This search uses PBE in VASP to find out at which pressure the lattice parameter c of Na2LiS3 (Amm2) comes to 7.15 Å, within 0.02 Å. For this, the options are 0, 1.5, 3 and 4.5 GPa, with nothing outside that list.

Run one is at 0 GPa and comes out at 7.47 Å. 3 GPa comes next, because the value is too high and pressure usually shortens the lattice parameters. This run gives 7.23 Å. A straight line through the last two runs reaches the target at about 4.0 GPa. The nearest available setting is 4.5 GPa, which gives 7.14 Å. This is close enough to 7.15 Å, and the search ends.